Screening of crystals of two elements for a chosen maximum zone-centre phonon frequency without LO shift

Here the question is which of 15 crystals of two elements reaches a maximum zone-centre phonon frequency without LO shift of 95 cm⁻¹ within 20 cm⁻¹, answered by calculating one candidate at a time with PET-MAD-S 1.6 in UPET. From earlier calculations, the mean nearest-neighbour distance is already known for every candidate. These values are collected below.

| candidate | structure | mean nearest-neighbour distance (Å) |
|---|---|---|
| Sn5C3 | P-43m | 2.33 |
| ZrTa2 | I4/mmm | 2.87 |
| Al7Ag | Cmmm | 2.82 |
| Ta2Ru | I4/mmm | 2.77 |
| Ga2Pd | I4/mcm | 2.61 |
| ScS | rock salt | 2.61 |
| IrO2 | rutile | 1.96 |
| GaN | rock salt | 2.11 |
| Li5Sn7 | I4mm | 2.80 |
| K3As | Fm-3m | 3.49 |
| Si3Pb | P3m1 | 2.44 |
| PtRh | R-3m | 2.73 |
| Cu2Ir | CdI2 type | 2.55 |
| InMo3 | Fm-3m | 2.79 |
| InTe | rock salt | 3.12 |

Since, for crystals of two elements, a larger mean nearest-neighbour distance has mostly been found together with a lower maximum zone-centre phonon frequency without LO shift, this trend served as a guide for the choice. Calculation starts with InMo3, which gives 214 cm⁻¹. As the value is above the target, InTe is chosen next for its larger mean nearest-neighbour distance of 3.12 Å, and it gives 81 cm⁻¹. Because this result lies within the tolerance, this crystal is the one sought, identified after two runs.